**Finding the biaxial strain in the (0001) plane that gives MoTeS (P3m1) a chosen in-plane stress**

For MoTeS (P3m1), the in-plane stress is to reach -1.69 GPa, within 0.40 GPa. The biaxial strain in the (0001) plane needed for this is found with rVV10 calculations in the unnamed plane-wave code. The calculations cover only the settings -2, -1, +1 and +2 %.

A first run is made at +2 %. The result is 3.49 GPa.

So far the value is too high. It is known that more stretching needs more tensile stress. The search therefore moves to -1 %, which gives -1.85 GPa.

The result is close enough to the target. The search took two runs.